We want the volume per atom of ReMo3Se4S4 (P3m1) to come to 18.49 Å³, give or take 0.03 Å³, by changing the biaxial strain in the (0001) plane. Each run is a calculation with PBE+D3(BJ) in GPAW. Only the following settings are available for runs: -2.25, -1.5, -0.75 and 0 %.

Starting at -1.5 %, we find 18.03 Å³. The value so far is too low. Since stretching a crystal usually gives it more volume, the next setting should be 0 %. The run at 0 % gives 18.47 Å³. We have reached the target of 18.49 Å³ within the tolerance, which ends the search.